Biaxial strain in the (0001) plane required for a given in-plane stress in CuAu3Sn4 (P-3m1)

The search determines the biaxial strain in the (0001) plane at which the in-plane stress of CuAu3Sn4 (P-3m1) reaches −3.3 GPa to within 0.3 GPa, using AM05 calculations in SIESTA. Results are available solely for -2, -1, +1 and +2 %.

At +2 % the result is 2.8 GPa. The result is too high, and because more stretching needs more tensile stress, the correction points toward +1 %. The run there gives 1.5 GPa. A straight line through the last two runs reaches the target at about −2.7 %, and the nearest available setting, −2 %, gives −3.2 GPa. The result matches the target of −3.3 GPa within the tolerance, so the search ends after three runs.